# Selecting from sheets that contain selenium by their minimum direct gaps

This section searches 11 sheets that contain selenium for one with a minimum direct gap of 1.6 eV, to within 0.1 eV. Candidates are calculated one at a time with HSE06+D3 in VASP 6.6.1. Earlier calculations give the mean nearest-neighbour distance for each candidate, as shown in the following table.

```
candidate,form,mean nearest-neighbour distance (Å)
ZrSn3Se8,single layer,2.688
Sb2Te2Se,2 layers,2.903
SbSe2,2 layers,2.492
Hf2TiSe4S2,2 layers,2.546
Mo2SeS3,3 layers,2.401
BiSe2,3 layers,2.569
Mo4Se7S,single layer,2.465
Al2Se5,2 layers,2.404
AlIn2Se3,2 layers,2.492
AsSe2,2 layers,2.363
MgPSe3,single layer,2.296
```

The choice was guided by a trend seen in earlier results for sheets that contain selenium, namely that a larger mean nearest-neighbour distance mostly comes with a smaller minimum direct gap. As a starting point, MgPSe3 is calculated, giving a minimum direct gap of 3.1 eV. As this is above the target, the next candidate is BiSe2, whose mean nearest-neighbour distance of 2.569 Å is larger. Its calculation yields 1.6 eV. This crystal therefore meets the target of 1.6 eV, and no further candidates need to be examined.